Target: a volume per atom of 9.685 Å³, within 0.700 Å³. Candidates: 9 crystals of three elements. Each is calculated with revPBE in SIESTA, one at a time.

The mean atomic mass of each candidate is already known. It is listed below.

\begin{tabular}{lrr}
\hline
candidate & structure & mean atomic mass (u) \\
\hline
ZnAl2O4 & spinel & 26.19 \\
TiNb3O8 & Immm & 37.88 \\
Al2SbAs & P-4m2 & 62.66 \\
BPC2 & Pmm2 & 16.45 \\
AlGa5Bi6 & Cm & 135.79 \\
Ni2AuGe & Heusler & 96.75 \\
ZnCd5O6 & C2/m & 60.29 \\
Cu2AgSn & P2\_1/m & 88.42 \\
Hf2SN2 & P6\_3/mmc & 83.41 \\
\hline
\end{tabular}

Earlier data on crystals of three elements show a trend. A higher mean atomic mass mostly comes with a larger volume per atom.

First candidate: ZnCd5O6. Result: 13.370 Å³.

To bring the value down, a crystal with a lower mean atomic mass is chosen. This is TiNb3O8 (37.88 u), which gives 11.835 Å³.

Too high. Next is ZnAl2O4, whose mean atomic mass is lower at 26.19 u. The result is 9.921 Å³.

This meets the target of 9.685 Å³. The search ends here.